## Screening of crystals that contain germanium for a target mean nearest-neighbour distance

PET-MAD-S 1.6 calculations in UPET are used to identify, among 17 crystals that contain germanium, a crystal whose mean nearest-neighbour distance equals 2.1048 Å within 0.0400 Å. One candidate is calculated at a time. Known values of the mean atomic mass are given for all candidates in the following table.

| candidate | structure | mean atomic mass (u) |
|---|---|---|
| GeO2 | P4_12_12 | 34.88 |
| GeSnC2 | P3m1 | 53.84 |
| Ti4Si3Ge | Cmmm | 43.54 |
| Co2Pt2Si3Ge | Pm | 83.11 |
| Ge3Sn | P-4m2 | 84.15 |
| K2GeSnBr6 | Pm | 74.90 |
| GePb4C3 | P-43m | 117.18 |
| BaAlGeF | P4/nmm | 63.98 |
| RuGe | P2_13 | 86.85 |
| Ge3Sb4 | P6_3/m | 100.70 |
| Ga4GeSb2Se | I-42m | 84.25 |
| W2Si3Ge | P4mm | 87.43 |
| Hf4PdPt3Ge4 | P-43m | 141.34 |
| Zr2SiGeO8 | I-4 | 34.26 |
| GeBiTe2 | P2/m | 134.20 |
| Si6GeC | R3 | 31.64 |
| Pd2SiGe | P4/mmm | 78.39 |

The choice of candidates is guided by earlier results for crystals that contain germanium, in which those with a higher mean atomic mass mostly show a larger mean nearest-neighbour distance.

The search begins with BaAlGeF, for which a mean nearest-neighbour distance of 2.6193 Å is calculated. A lower mean atomic mass is sought next because the value is too high, and Si6GeC, with a mean atomic mass of 31.64 u, gives 2.1292 Å. This result is within the tolerance, so this crystal was identified as the one sought.